Selecting sheets that contain aluminium by electron affinity

Which of 12 sheets that contain aluminium has an electron affinity of 4.1 eV, within 0.1 eV? The electron affinity is calculated with PBEsol in VASP, one candidate at a time.

Earlier calculations give the band gap of each candidate, listed below.

```
candidate	band gap (eV)
MgAl2Se4	1.28
CaAl2S4	1.69
Al3BP4	1.42
AlBSb2	0.68
AlGaP2S6	1.46
Al2PBr	0.46
AlGaPBr	0.44
Al3P2N	1.88
AlClO	5.92
AlGaIn2Se4	1.50
NaAlI4	1.77
Al7GaTe4Se4	1.41
```

Earlier results for sheets that contain aluminium show that those with a larger band gap mostly have a smaller electron affinity. This guides the choice of candidates.

1. Candidate 1, AlGaIn2Se4, yields 3.8 eV.
2. Since the value is below the target, the next candidate has a smaller band gap: AlBSb2 at 0.68 eV, giving 4.2 eV.

The search therefore ends: this is the crystal sought.